Which of 10 crystals that contain bismuth has a volume per atom of 12.732 Å³ within 0.600 Å³? To answer this, candidates were calculated one after another using SevenNet-l3i5 as implemented in SevenNet. The candidates and their known mean atomic mass are as follows.

```
candidate,structure,mean atomic mass (u)
Bi4PIO4,C2/m,106
BaSrCrBiSe6,F-43m,96
ScInBi2O6,R3,67
Ca3TiBi2C,P-6m2,85
Sc2AlBi3,P-6m2,124
ScPb2BiO6,Amm2,76
DyPtBi,half-Heusler,189
TiBiO3,cubic perovskite,61
ScTiRuBiO6,R3,50
PtBi2,CdI2 type,204
```

Previous results for crystals that contain bismuth show a general tendency for the volume per atom to be larger when the mean atomic mass is higher, and candidates were chosen with this in mind.

The first calculation, for ScInBi2O6, yields a volume per atom of 14.445 Å³.

Being above the target, this result points to a lower mean atomic mass. ScTiRuBiO6, with 50 u, was therefore calculated next and gives 12.467 Å³.

This crystal meets the requirement, and no further candidates were examined.